Finding a crystal with a chosen electron affinity among films with (100) faces that contain oxygen

Which of 10 films with (100) faces that contain oxygen has an electron affinity of 2.072 eV, within 0.200 eV? To answer this, the electron affinity is calculated for one candidate at a time with revTPSS in VASP 6.6.1. The structures used had previously been relaxed with PBE.

The table below gives the band gap of each candidate, taken from earlier calculations.

| candidate | crystal structure | film | band gap (eV) |
|---|---|---|---|
| GeSnO4(100) | Cmmm | 13.1 Å | 0.79 |
| HfO2(100) | P4_2/nmc | 9.0 Å | 3.28 |
| SiO2(100) | P4_12_12 | 12.7 Å | 2.49 |
| BaSrZrHfO6(100) | I-4 | 11.7 Å | 3.74 |
| MgZnO2(100) | Pmmn | 7.6 Å | 0.56 |
| TiSiO4(100) | Cmmm | 9.5 Å | 0.76 |
| ZrTiO4(100) | P2_1 | 9.9 Å | 2.68 |
| HfGeO4(100) | Cmmm | 9.8 Å | 0.68 |
| ZrO2(100) | P4_2/nmc | 12.7 Å | 3.44 |
| AlBiO3(100) | C2/m | 11.8 Å | 2.52 |

The choice is guided by earlier results for films with (100) faces that contain oxygen: within that group, those with a larger band gap mostly show a smaller electron affinity.

The search starts with TiSiO4(100), which gives 6.748 eV.

Too high, so the search moves to a larger band gap. ZrO2(100), at 3.44 eV, yields 2.079 eV.

Being within the tolerance, this crystal satisfies the search, and no further candidates are examined.